### Search over strain along [100] under uniaxial stress for a target density of Sr2HfSnO6 (P4/m)

It is to be determined at which strain along [100] under uniaxial stress the density of Sr2HfSnO6 (P4/m) is 6.739 g/cm³, with a tolerance of 0.004 g/cm³. SevenNet-0 calculations in SevenNet are used for this. Calculations can be carried out only at the following settings: -0.8, 0, +0.8 and +1.6 %.

A first run was made at -0.8 %, giving 6.822 g/cm³. It is known that stretching a crystal usually lowers its density. As the current value is too high, 0 % is chosen for the next run, and a value of 6.795 g/cm³ is obtained. A linear estimate from the last two runs places the target near +1.66 %. The closest available setting is +1.6 %, where 6.742 g/cm³ was obtained. The tolerance is met, so the search is ended here.